The aim is to find the share of Sn replaced by Si at which the transverse speed of sound of SnO2 (rutile) reaches 7.0 km/s, within 0.2 km/s. This is determined by a series of PBEsol calculations in VASP. Within this study, a crystal can be evaluated at 25, 50, 75 and 100 % only.

The initial setting is 25 %. This gives 3.8 km/s. The first run used the extreme setting, and the value it gave is too low. Only settings on one side of the range remain, so 75 % is tried next. It gives 5.4 km/s. Although the change was in the right direction, the target was not reached. Continuing to 100 % yields 7.1 km/s. The result lies within the tolerance, so the search is concluded. Interpolating between the calculated points, the setting for exactly 7.0 km/s is estimated at about 98.5 %.